Screening crystals that contain boron for a target effective electron mass

This memo tracks a search over 13 crystals that contain boron. Target effective electron mass: 0.488 mₑ, within 0.030 mₑ. Runs use LDA in Quantum ESPRESSO 7.5, one crystal at a time. The input structures had already been relaxed using PBEsol. Earlier calculations give the band gap of each candidate:

| candidate | band gap (eV) |
|---|---|
| ScBO3 (R-3c) | 4.18 |
| GaBN2 (P3m1) | 3.40 |
| B2CS (R3m) | 0.79 |
| Al2InB3N6 (P3m1) | 0.73 |
| LiBC (P6_3/mmc) | 0.79 |
| Al2GaBN4 (I-4) | 3.02 |
| Al2GaB3N6 (P31m) | 3.89 |
| B3AsP2 (I-4m2) | 1.01 |
| B3SbP2 (I-4m2) | 0.44 |
| LiSiBS4 (I-4) | 2.85 |
| GaB3P4 (P-43m) | 0.33 |
| AlBN2 (Pmc2_1) | 3.97 |
| BP (zinc blende) | 1.17 |

The choice follows a trend seen in earlier results. For crystals that contain boron, those with a larger band gap mostly have a larger effective electron mass.

1. B3AsP2 is calculated first and gives 0.328 mₑ.
2. Too low. Next is a crystal with a larger band gap: BP, at 1.17 eV. It gives 0.310 mₑ.
3. For BP the result moved away from the target. The band gap is a rough guide only. We continue. Since the value is below the target, LiSiBS4 follows, its band gap of 2.85 eV being larger. It returns 0.493 mₑ.

This is the crystal that was looked for. The search ends after three runs.